This entry looks for the pressure at which SrTi2SnO6 (P4/mmm) has a lattice parameter a of 3.8816 Å, within 0.0020 Å. The runs use AM05 in VASP 6.6.1. The settings that can be computed are 0, 1.5, 3 and 4.5 GPa.

The first run, at 0 GPa, gives 3.9032 Å. So far the result is too high. Since pressure usually shortens the lattice parameters, the search moves to 1.5 GPa. The value there is 3.8927 Å. The next setting comes from a straight line through the last two runs, which gives about 3.1 GPa. The nearest available choice is 3 GPa. The run there gives 3.8827 Å. This is within the tolerance of the target. The search ends.

Runs, in the order performed:

```
pressure (GPa),a (Å)
0,3.9032
1.5,3.8927
3,3.8827
```